At which biaxial strain in the (100) plane does the volume per atom of Li2SiO3 (Cmc2_1) reach 9.338 Å³, within 0.010 Å³? I answer this with LDA calculations in SIESTA. The available settings are -2.4, -1.6, -0.8 and 0 %, and I have no runs between them.

My first run is at −1.6 % and yields 9.247 Å³. The last result was too low. Since stretching a crystal usually gives it more volume, the target lies toward −0.8 %, and that run gave 9.337 Å³. With this, the search is done. The result is within the tolerance, and it took two runs.